Which of 15 crystals that contain zinc has a minimum direct gap of 4.082 eV, within 0.100 eV? To answer this, we run PBEsol calculations in Quantum ESPRESSO 7.5, one candidate at a time.

Each candidate's formation energy is known from earlier calculations. The values are as follows.

<table>
<tr><th>candidate</th><th>structure</th><th>formation energy (eV/atom)</th></tr>
<tr><td>Zn4CdSe4S</td><td>Imm2</td><td>−0.6627</td></tr>
<tr><td>MgZnW2O8</td><td>P2</td><td>−2.2362</td></tr>
<tr><td>Hf2ZnO5</td><td>Cmcm</td><td>−3.0240</td></tr>
<tr><td>MgZn2Cd2Te5</td><td>Imm2</td><td>−0.4548</td></tr>
<tr><td>Zn3BeCd3Se7</td><td>R3m</td><td>−0.5825</td></tr>
<tr><td>Zn3Cd2Te4Se</td><td>R3m</td><td>−0.4069</td></tr>
<tr><td>Ca3ZnO4</td><td>Pmm2</td><td>−2.5333</td></tr>
<tr><td>Zn3HgSe4</td><td>Pm</td><td>−0.5253</td></tr>
<tr><td>Zn5Se2S3</td><td>Cm</td><td>−0.7478</td></tr>
<tr><td>Zn2GaInO5</td><td>P6_3/mmc</td><td>−1.6673</td></tr>
<tr><td>La2ZnSnO6</td><td>P4/mmm</td><td>−2.4291</td></tr>
<tr><td>Zn3SnO4</td><td>Cm</td><td>−1.2844</td></tr>
<tr><td>Mg3Zn4CdO8</td><td>Pm</td><td>−1.8352</td></tr>
<tr><td>CaZn2SeS2</td><td>Imm2</td><td>−1.0761</td></tr>
<tr><td>Mg3ZnGe2O8</td><td>R-3m</td><td>−2.2081</td></tr>
</table>

For crystals that contain zinc, earlier results link a higher formation energy to a smaller minimum direct gap in most cases, and this guides the choice.

The search opens with Zn3SnO4, which gives 1.485 eV.

To raise the result, we look for a crystal with a lower formation energy. Hf2ZnO5, at −3.0240 eV/atom, gives 4.020 eV.

The result falls within the tolerance, so this is the crystal the search is after.